### Locating a target maximum atomic spin moment among crystals that contain manganese

Among 9 crystals that contain manganese, one with a maximum atomic spin moment of 4.4 μB, within 0.1 μB, is sought. The maximum atomic spin moment is calculated for one candidate after another with PBEsol in SIESTA 5.4.2.

The volume per atom of each candidate is known from earlier calculations and is listed below.

| candidate | structure | volume per atom (Å³) |
|---|---|---|
| LaMnAg2 | P4/mmm | 20.42 |
| MgMnO3 | cubic perovskite | 9.94 |
| MnCoNiPt | Pmmm | 11.91 |
| Li2Mn2AsP | P4mm | 14.96 |
| Mn3PdN | Pm-3m | 11.60 |
| MnFe3 | P4/mmm | 10.81 |
| MnZnCd2S4 | Cm | 22.48 |
| MnCuSe2 | P3m1 | 22.00 |
| ZrMnO3 | R3c | 12.00 |

It is known from earlier results for crystals that contain manganese that the maximum atomic spin moment is mostly larger when the volume per atom is larger. The search is directed accordingly.

A maximum atomic spin moment of 2.3 μB is obtained for the first candidate, MnFe3.

The result falls short of the target, and a candidate with a larger volume per atom is therefore chosen, namely MnCuSe2 (22.00 Å³). It yields 4.1 μB.

The value lies below the target. The next candidate, MnZnCd2S4, has a larger volume per atom (22.48 Å³) and yields 4.4 μB.

With this result, the search is concluded. This crystal meets the target.